We search 14 crystals of space group I-4m2 for an elastic constant C11 of 109 GPa, within 10 GPa. The calculations use PET-OMat-S in UPET. One candidate is done at a time.

We start from known values. Earlier calculations give the following volume per atom for the candidates:

| candidate | volume per atom (Å³) |
|---|---|
| AlGa2As2P | 22.703 |
| MgHg4S5 | 26.133 |
| ZrHfO4 | 14.365 |
| Si6SnC7 | 11.212 |
| AlGa2In2P5 | 22.955 |
| TaSi2C3 | 11.728 |
| Ta4CN2 | 12.133 |
| AlGa2Sb2P | 26.882 |
| Mg2HgSe2S | 26.786 |
| Ta2Ge2SnC | 21.889 |
| AlGa2In2N5 | 13.109 |
| AlGa2In2As5 | 25.974 |
| CaCoNiAs2 | 16.613 |
| CdCu2O3 | 12.677 |

In crystals of space group I-4m2, the elastic constant C11 is mostly lower where the volume per atom is larger. Earlier results show this, and we use it to choose.

1. The first candidate is AlGa2As2P. Its elastic constant C11 comes out at 129 GPa.
2. The result is above the target. So the next pick is AlGa2In2P5, with a larger volume per atom of 22.955 Å³. It gives 128 GPa.
3. Too high. Next comes a crystal with a larger volume per atom, AlGa2In2As5 (25.974 Å³). Result: 104 GPa.

This is the crystal that was sought.